Al3BN4 (P-43m): finding the biaxial strain in the (001) plane that gives a chosen minimum direct gap

Using PBEsol in PySCF, I searched for the biaxial strain in the (001) plane that brings the minimum direct gap of Al3BN4 (P-43m) to 3.15 eV, within 0.03 eV. The settings are limited to 0, +1.2, +2.4 and +3.6 %, so any run has to use one of them.

The first run, at 0 %, gave 3.21 eV. Starting from the extreme setting gave a result above the target, so there was only one direction left to go. I moved to +2.4 %, and the result was 2.94 eV. The runs at 0 % and +2.4 % bracket the target. I tried +1.2 %, in between, and got 3.07 eV. This search ended without a match. 0 % and +1.2 % are next to each other among the available settings, and their results enclose 3.15 eV, yet both fall outside the tolerance. I record 0 % as the closest, with 3.21 eV. Interpolating linearly between them puts the target at about +0.5 %.